We sought the biaxial strain in the (010) plane at which the density of WMo (Ama2) reaches 14.320 g/cm³, within 0.020 g/cm³, using r2SCAN calculations in VASP. Runs can be carried out only at -0.8, 0, +0.8 and +1.6 %, with no intermediate settings.

A first calculation at 0 % gives a value of 14.454 g/cm³. So far the value is too high. It is known that stretching a crystal usually lowers its density, and the search therefore continues with +1.6 %, for which we obtain 14.202 g/cm³.

From a straight line through the last two points, the target should lie at roughly +0.85 %. The run at +0.8 %, the nearest setting available, yields 14.328 g/cm³. The result lies close enough to 14.320 g/cm³ to fall within the tolerance, and no further runs are needed.

All runs described above are summarised below, listed in the sequence in which they were performed.

| strain (%) | density (g/cm³) |
|---|---|
| 0 | 14.454 |
| 1.6 | 14.202 |
| 0.8 | 14.328 |